This entry determines, by PBE calculations in CP2K, the pressure at which Zr3Ti5Si8 (Pmm2) attains a density of 4.88 g/cm³ within 0.01 g/cm³. Only the settings 0, 2, 4 and 6 GPa are open to calculation.

The run at 6 GPa comes first and gives 4.96 g/cm³. So far the result is too high. It is known that pressure raises the density. This points me to 4 GPa, and that run gives 4.88 g/cm³. This meets the target of 4.88 g/cm³ within the tolerance, so no further run is needed.